Among 10 films that contain mercury, one with an ionisation energy of 5.29 eV, within 0.03 eV, is sought. Calculations use PBEsol in Quantum ESPRESSO, one candidate per run.

For each candidate, band gap is already available from earlier calculations:

| candidate | crystal structure | film | band gap (eV) |
|---|---|---|---|
| MgHgO2(11-20) | P3m1 | 8.4 Å | 0.94 |
| CdHg2S3(11-20) | P3m1 | 8.3 Å | 0.95 |
| HgCdTe2(11-20) | P3m1 | 11.5 Å | 0.92 |
| Zn4HgTe5(11-20) | R3m | 4.4 Å | 1.96 |
| Mg2ZnHgSe4(010) | Cm | 10.5 Å | 1.64 |
| Hg4TeSeS2(010) | Cm | 8.6 Å | 0.64 |
| MgHgTeSe(11-20) | R3m | 11.1 Å | 0.98 |
| CdHg2Te3(010) | Imm2 | 20.8 Å | 0.30 |
| MgHg2SeS2(11-20) | P3m1 | 4.2 Å | 2.28 |
| HgS(10-10) | wurtzite | 7.2 Å | 0.62 |

Earlier results for films that contain mercury show that a larger band gap mostly goes with a higher ionisation energy. This guides the choice among films that contain mercury. The first candidate is Mg2ZnHgSe4(010), with an ionisation energy of 5.88 eV. The last value is too high. Moving to a smaller band gap, the next candidate is Hg4TeSeS2(010), with 0.64 eV. It gives 5.28 eV. This crystal is the one sought. The search is complete.